We sought the share of Te replaced by S at which the lattice parameter a of InTe (single layer) reaches 4.268 Å, within 0.050 Å, using CHGNet 0.3.0 calculations in the chgnet package. Runs can be carried out only at 0, 50, 75 and 100 %, with no intermediate settings.

We began at 50 %, which yields 4.118 Å. The result lies below the target. Because the direction of change is not yet known, a second run at 0 % was performed, which gives 4.393 Å. The search ends without a setting inside the tolerance. The neighbouring settings 0 % and 50 % give results on either side of 4.268 Å, and of these, 0 % is the closer, with 4.393 Å. Linear interpolation between the two gives about 23 % for the target.